Search over pressure for the lattice parameter a of SnTe (rock salt)

Search over pressure for SnTe (rock salt). Target lattice parameter a: 6.363 Å ± 0.005 Å. Method r2SCAN, program VASP 6.6.1. We can compute at 0, 0.5, 1, 1.5 and 2 GPa, and at no setting in between.

Run 1: 0.5 GPa, result 6.348 Å.

As pressure usually shortens the lattice parameters, a value that is too low calls for a step toward 0 GPa. That run gives 6.372 Å. Between 0 GPa and 0.5 GPa there is no further setting, and neither hits 6.363 Å within tolerance. Best result: 0 GPa, at 6.372 Å. Interpolating linearly between the two gives about 0.19 GPa for the target.